**Setting the strain normal to the plane of Ba3Cd2As4 (C2/m) by adjusting the biaxial strain in the (100) plane**

Using PBE in GPAW, I searched for the biaxial strain in the (100) plane at which Ba3Cd2As4 (C2/m) has a strain normal to the plane of 0.53 %, within 0.05 %. Keep in mind that calculations could only be done for -1, -0.5, +0.5 and +1 %.

A first run at -0.5 % yields 0.27 %. So far the result is too low, and a crystal that is stretched in a plane usually gets thinner across it. That points to -1 %, and running it gave 0.55 %. That is within tolerance of the target, so the search stops here. Exactly 0.53 % would fall at about -0.964 %, interpolated between the runs.